Here the task is to tune the share of N replaced by C until the volume per atom of TiNbN2 (P4/mmm) is 10.51 Å³, within 0.03 Å³. The runs are done with PBEsol in VASP 6.6.1. Keep in mind that runs exist for 0, 25, 50, 75 and 100 % only.

The first run, at 0 %, gives 9.95 Å³.

Our first run sat at the end of the range of settings, and its value came out too low. Only settings on one side remain, so we try 50 % next, which gives 10.24 Å³.

A straight line through the last two runs reaches the target at about 97 %. The nearest available setting is 100 %, which gives 10.50 Å³.

The result is within the tolerance, and the search is finished after three runs.